The question was at which share of Ba replaced by Sr the mean nearest-neighbour distance of BaLiP (P6_3/mmc) comes to 2.8370 Å, within 0.0050 Å. I answered it by calculations with PBEsol in VASP. As it stands, we can compute results at 0, 25, 50, 75 and 100 % and at no other settings.

The starting point was 25 %, where the result was 2.7901 Å. The result is too low, but a single run cannot indicate the direction. A second run at 50 % gave 2.7629 Å.

The value moved the wrong way. Going instead to 0 %, on the opposite side, gave 2.8390 Å. With this result the target is met within the tolerance, after three runs.

Below is a table of all the runs mentioned, kept in their original order.

```
share replaced (%)  mean nearest-neighbour distance (Å)
25                                               2.7901
50                                               2.7629
0                                                2.8390
```